**Finding the pressure that gives Ba3ZrTi2O9 (Pmm2) a chosen volume per atom**

Which pressure gives Ba3ZrTi2O9 (Pmm2) a volume per atom of 13.771 Å³ within 0.030 Å³? Runs with PET-OMat-S+D3(BJ) in UPET answer this. The available settings are limited to 0, 1.5, 3 and 6 GPa.

Starting at 6 GPa, the result is 13.221 Å³. It is known that pressure lowers the volume per atom. With the value too low, this favours 3 GPa, which gives 13.479 Å³. A straight line through the last two runs reaches the target at about −0.4 GPa. The nearest available setting, 0 GPa, gives 13.773 Å³. That matches 13.771 Å³ within tolerance, and the search stops here, after three runs.